Out of 12 crystals that contain titanium, I want one whose formation energy comes to -2.4185 eV/atom within 0.0900 eV/atom. The calculations use SevenNet-0 in SevenNet, and I do them for one candidate at a time.

The table below lists the mean nearest-neighbour distance of each candidate from earlier calculations.

| candidate | mean nearest-neighbour distance (Å) |
|---|---|
| TiMoC (I-4m2) | 2.078 |
| HfTi2Pb3O9 (Cmm2) | 2.035 |
| Li4TiNb3 (Im-3m) | 2.683 |
| LuTiAl2O6 (P4/mmm) | 1.967 |
| Ti2Al5Cu2Rh5 (P4mm) | 2.585 |
| Ti4Co7Ge6 (Im-3m) | 2.465 |
| HfTiPb2O6 (R3m) | 2.075 |
| TiVCo2 (Pmm2) | 2.486 |
| ScTiC2 (R-3m) | 2.216 |
| HfTiNbN3 (Imm2) | 2.183 |
| ZrHfTiN3 (P3m1) | 2.214 |
| Hf2Ti2NbC5 (Imm2) | 2.235 |

My choice follows a trend from earlier results for crystals that contain titanium: a larger mean nearest-neighbour distance mostly means a higher formation energy.

I began with TiVCo2. Its formation energy comes out as -0.2865 eV/atom. That is too high, so the next candidate should have a smaller mean nearest-neighbour distance. I chose LuTiAl2O6, whose mean nearest-neighbour distance is 1.967 Å. It gives -2.7396 eV/atom. The straight line through the last two results meets the target near a mean nearest-neighbour distance of 2.035 Å, so I ran HfTi2Pb3O9, whose mean nearest-neighbour distance of 2.035 Å is the closest left. It gives -2.4371 eV/atom. This crystal meets the criterion, so I stopped after three runs.